**The number of layers required for a target band gap in Ga2SeS (P6_3mc)**

The aim was to find the number of layers for which the band gap of Ga2SeS (P6_3mc) equals 1.7 eV within 0.1 eV. All runs used PBE in VASP. The structures entering these calculations had been optimized with PBE+D3(BJ). Calculations are available only at the following settings: 1, 2, 3 and 4 layers.

The first run, at 3 layers, gives 1.4 eV. This is too low, and since the direction of change is not yet known, a second run was made at 1 layer. It gives 2.2 eV.

The runs at 1 layer and 3 layers enclose the target, and the next run, at 2 layers, gives 1.7 eV. The tolerance is thus satisfied, and the search terminates after three runs.